### The density of Cs2SnCl6 (Fm-3m) as a function of biaxial strain in the (001) plane, with a search for a target value

Here I determine, with PBEsol calculations in the unnamed code, the biaxial strain in the (001) plane at which Cs2SnCl6 (Fm-3m) has a density of 3.525 g/cm³ within 0.007 g/cm³. The available settings are -1.2, 0, +1.2 and +2.4 %, and I have no runs between them.

I start at 0 %, which gives 3.568 g/cm³. The last result was too high. Since stretching a crystal usually lowers its density, the target lies toward +1.2 %, and that run gave 3.521 g/cm³.

It meets the target of 3.525 g/cm³ within the tolerance, so I made no further runs. An interpolation between runs puts exactly 3.525 g/cm³ at about +1.10 %.